**Which of the crystals that contain molybdenum has the wanted density**

We search 15 crystals that contain molybdenum for a density of 6.937 g/cm³, allowing 0.300 g/cm³. The candidates are calculated one after another with PBEsol, using GPAW 26.7.0. For all candidates, the mean atomic mass is known in advance:

```
candidate	structure	mean atomic mass (u)
HfMoS4	P-4m2	67.1
TaW2MoP4	Cm	96.1
ZrMoC2	P-6m2	52.8
W2MoSi5Ge	Cm	75.2
IrMo	Pmma	144.1
Mo2Si	P-31m	73.3
MoTeO6	P4/mbm	39.9
Ti2Ru3Mo	P4/mmm	82.5
WMoO6	P4/mmm	47.0
TaMoN2	P-3m1	76.2
WMoO6	P4mm	47.0
NbMoAs2	Pmm2	84.7
GaAuMo2	P4/mmm	114.6
TiWMoSi6	Fmm2	55.1
AlMo	P3m1	61.5
```

In crystals that contain molybdenum, as earlier results show, the density is mostly higher where the mean atomic mass is higher. This points to which candidate to take.

1. For the first candidate, Ti2Ru3Mo, the calculation gives 9.634 g/cm³.
2. Too high. A lower mean atomic mass should help, so the next candidate is TiWMoSi6, with a mean atomic mass of 55.1 u. It gives 6.765 g/cm³.

No further crystals need to be checked, since this one is within the tolerance of the target.